## Setting the density of Ta3Si3C5 (Cm) by varying the share of Si replaced by Al

The aim here is to find the share of Si replaced by Al at which the density of Ta3Si3C5 (Cm) comes to 9.10 g/cm³, within 0.03 g/cm³. Each step is an RPBE calculation run in SIESTA 5.4.2. Since calculations could be done at 0, 33.3, 66.7 and 100 % only, the question must be answered among these values.

We begin at 0 % and obtain 9.54 g/cm³. The first run used a setting at the end of the available range, and its result was too high. Only settings on one side therefore remain, and the next to try is 33.3 %, which gives 9.40 g/cm³. The last step went the right way but not far enough, so we move on to 66.7 %. It gives 9.12 g/cm³. Since this is within the tolerance of the target value, the search is complete after three runs.